Which of 10 films with (11-20) faces that contain phosphorus reaches an ionisation energy of 5.59 eV, within 0.02 eV? Candidates are calculated one after another with LDA in VASP. Geometries come from an earlier relaxation with r2SCAN. The table lists the band gap of every candidate, taken from earlier calculations.

```
candidate          crystal structure    film  band gap (eV)
Al4GaAsP4(11-20)                 R3m   7.8 Å            1.3
Al2SbP(11-20)                   P3m1  10.2 Å            1.0
B3AsP2(11-20)                   P3m1   9.8 Å            0.3
B2PN(11-20)                      R3m   8.7 Å            0.2
Al2GaIn2P5(11-20)                R3m   6.0 Å            0.6
Al2In2P3N(11-20)                P3m1   9.6 Å            0.7
AlGa3InP5(11-20)                 R3m   7.8 Å            1.2
In3AsPN(11-20)                  P3m1   7.9 Å            0.6
In2AsP(11-20)                    R3m   8.5 Å            0.9
Al4SbAsP2(11-20)                 R3m   4.1 Å            1.9
```

Among films with (11-20) faces that contain phosphorus, a larger band gap has mostly gone with a higher ionisation energy in earlier results. The search uses this to choose candidates.

1. The search starts with Al4SbAsP2(11-20): ionisation energy is 5.84 eV.
2. To bring the value down, Al4GaAsP4(11-20) (band gap 1.3 eV, so smaller) is tried: 5.76 eV.
3. The value is too high. Al2SbP(11-20), whose band gap is smaller at 1.0 eV, gives 5.15 eV.
4. Linear estimate: band gap near 1.2 eV. The nearest remaining candidate, AlGa3InP5(11-20) at 1.2 eV, gives 5.61 eV.

The target is met within the tolerance, and this crystal ends the search.